## Tuning the uniaxial stress of NbMo3 (Cmmm) by strain along [010] under uniaxial stress

The aim was to find the strain along [010] under uniaxial stress at which NbMo3 (Cmmm) attained a uniaxial stress of -4.19 GPa within 0.60 GPa. Calculations were performed with r2SCAN in VASP. Only the settings -2, -1, +1 and +2 % were available for the calculations.

The search began at -1 %, which gave -2.72 GPa.

Because more stretching needs more tensile stress and the last result was too high, the search proceeded to -2 %. This run gave -5.64 GPa. No available setting met the target. The target of -4.19 GPa lay between the results for -2 % and -1 %, which are neighbouring settings, but neither result fell within the tolerance. The closest was -2 %, with -5.64 GPa. Linear interpolation between the two results placed the target at about -1.5 %.